Using UPET with PET-OMat-S+D3(BJ), I determine at which biaxial strain in the (001) plane the volume per atom of In3AsP2 (Pmm2) is 26.077 Å³, to within 0.050 Å³. I can run the calculations only at the following settings: -2, -1, 0, +1 and +2 %.

I start at 0 %. The result is 26.536 Å³. The last run left the value too high. Given that stretching a crystal usually gives it more volume, the next setting should be −1 %. With it I get 26.304 Å³.

The linear estimate from the last two runs is about −2.0 %. The closest setting is −2 %. It gives 26.056 Å³. This meets the target of 26.077 Å³: at −2 %, the value is 26.056 Å³. The search took three runs.